Question: which of 12 sheets that contain selenium has a minimum direct gap of 0.951 eV, within 0.060 eV? The minimum direct gap is calculated for one candidate at a time, with PBEsol+D3 in SIESTA 5.4.2. The table below gives the mean nearest-neighbour distance of the candidates as found in earlier calculations.

| candidate | form | mean nearest-neighbour distance (Å) |
|---|---|---|
| In4Se3S | 2 layers | 2.61 |
| Bi2Se3 | single layer | 2.90 |
| Sb2Se3 | 2 layers | 2.71 |
| Ga2SeS | single layer | 2.40 |
| Ga4SeS3 | 2 layers | 2.36 |
| ZnSnSe2 | 2 layers | 2.56 |
| BiSbSe3 | single layer | 2.86 |
| InSe | 3 layers | 2.65 |
| SnSe2 | 3 layers | 2.74 |
| Al2SeS | 2 layers | 2.39 |
| Ga2TeSe | single layer | 2.50 |
| In2TeSe | single layer | 2.74 |

Choice of candidate uses a trend from earlier results: among sheets that contain selenium, those with a larger mean nearest-neighbour distance mostly have a smaller minimum direct gap.

The first calculation, for Ga4SeS3, gives 1.988 eV.

To bring the value down, InSe is chosen (mean nearest-neighbour distance 2.65 Å, larger). Result: 0.902 eV.

It meets the target of 0.951 eV. This is the crystal sought.